The aim is to find which of 11 crystals that contain hafnium has a formation energy of -0.56 eV/atom, to within 0.10 eV/atom. The formation energy is calculated for one candidate at a time with r2SCAN in the unnamed plane-wave code. The candidates and their mean nearest-neighbour distance, taken from earlier calculations, are shown below.

| candidate | structure | mean nearest-neighbour distance (Å) |
|---|---|---|
| Hf2GaC | R-3m | 2.429 |
| ScHfSn | P4/nmm | 3.007 |
| HfO2 | fluorite | 2.190 |
| HfPtSi | half-Heusler | 2.629 |
| HfTiSi2 | Pmmm | 2.692 |
| Ba2SrHf3O9 | P4/mmm | 2.243 |
| HfSiO4 | P6_3mc | 1.671 |
| ZrHfTi2N4 | P4mm | 2.111 |
| ZrHfO4 | Pnc2 | 2.040 |
| Hf2CoCu | P4/mmm | 2.747 |
| ZrHf3CN3 | Amm2 | 2.263 |

The choice is guided by earlier results for crystals that contain hafnium: in these, the formation energy is mostly higher where the mean nearest-neighbour distance is larger.

The first candidate is ZrHfTi2N4, with a formation energy of -1.89 eV/atom. This is too low, so a crystal with a larger mean nearest-neighbour distance is tried next: HfPtSi, whose mean nearest-neighbour distance is 2.629 Å. It gives -1.11 eV/atom. A straight line through the last two results puts the target at a mean nearest-neighbour distance of about 2.994 Å. Of the candidates left, ScHfSn comes nearest (3.007 Å), and it gives -0.57 eV/atom. The search is complete after three runs, as this is the crystal sought.